I searched 12 crystals of space group Imm2 for a mean nearest-neighbour distance of 2.275 Å, allowing 0.030 Å either way, calculating one candidate at a time with PBEsol in VASP.

Here are the candidates with their mean atomic mass, which I had before the search.

```
candidate,mean atomic mass (u)
Cs5RbO6,70.50
TiWSi2,71.97
ZnCd4Te3Se2,105.58
Si4GeSnC4,35.17
Al2GaN3,27.62
Ti2SO,35.95
ZrTiPb2O6,64.95
AlW2Mo2S8,64.85
ZrHfSiGeO8,41.54
BeCd2SeS2,62.82
TiTa3WC5,83.46
Cu2GeSe3,72.77
```

Among crystals of space group Imm2, the earlier calculations mostly pair a higher mean atomic mass with a larger mean nearest-neighbour distance. I applied this rule only to crystals of space group Imm2 when choosing the next candidate.

The search began with Cu2GeSe3, which gave a mean nearest-neighbour distance of 2.374 Å. The result was above the target, so the next run was BeCd2SeS2, with its lower mean atomic mass of 62.82 u. It gave 2.263 Å. This crystal is the one I was looking for, so the search ends here.